**Screening crystals of space group P-3m1 for a chosen minimum direct gap**

Which of 16 crystals of space group P-3m1 has a minimum direct gap of 2.074 eV, within 0.100 eV? We calculate the minimum direct gap one candidate at a time with PBEsol in SIESTA.

The table lists the formation energy of each candidate from earlier calculations.

\begin{tabular}{lr}
\hline
candidate & formation energy (eV/atom) \\
\hline
Sc2GaN3 & -1.6472 \\
BaMg2Bi2 & -0.6689 \\
RbAu3Se2 & -0.3004 \\
Mg3P2 & -0.6337 \\
LaYSc2O6 & -3.6696 \\
CdPb2SeS2 & -0.6003 \\
Sc2GaInO6 & -2.6236 \\
Lu2O3 & -3.6588 \\
Mg2PbS3 & -1.2110 \\
LaYO3 & -3.6256 \\
NaLi2LaP2 & -0.9489 \\
LaSc2BiO6 & -3.0167 \\
BaMg2P2 & -0.9910 \\
Zr2SN2 & -2.0903 \\
Ba2SnS3 & -1.7319 \\
MgPb2S3 & -0.8874 \\
\hline
\end{tabular}

Earlier results show a trend for crystals of space group P-3m1. A higher formation energy usually comes with a smaller minimum direct gap. We choose candidates with this in mind.

We calculate Sc2GaN3 first and get 1.280 eV. Since the result is too low, the next candidate has a lower formation energy: Sc2GaInO6, at −2.6236 eV/atom, giving 2.099 eV. That matches 2.074 eV. The search ends after two runs.